Searching crystals of three elements for a target longitudinal speed of sound

This section identifies which of 10 crystals of three elements has a longitudinal speed of sound of 7.8 km/s, within 0.1 km/s. We calculated candidates one by one with PBEsol in the unnamed code.

Earlier calculations give the mean nearest-neighbour distance of every candidate. These values are listed below.

\begin{tabular}{lr}
\hline
candidate & mean nearest-neighbour distance (Å) \\
\hline
InCu4Pd (F-43m) & 2.552 \\
Ga2BP3 (Cmc2\_1) & 2.097 \\
Hf3Ta5N8 (Amm2) & 2.202 \\
TiTaCu (P4/nmm) & 2.669 \\
V2W3C5 (P-6m2) & 2.144 \\
CuAg2Sn (I-4m2) & 2.854 \\
Hg4Te3Se (P-4m2) & 2.765 \\
TiNi6Si4 (P-6m2) & 2.277 \\
VSnO4 (Cmmm) & 1.941 \\
MgSnO3 (R-3) & 2.044 \\
\hline
\end{tabular}

Among crystals of three elements, a larger mean nearest-neighbour distance mostly goes with a lower longitudinal speed of sound, according to earlier results. This trend guided the search.

Ga2BP3 was calculated first. It gives 7.1 km/s. The result falls short of the target. VSnO4, with its smaller mean nearest-neighbour distance of 1.941 Å, gives 7.8 km/s. The result is within the tolerance, so the search ends with this crystal after two runs.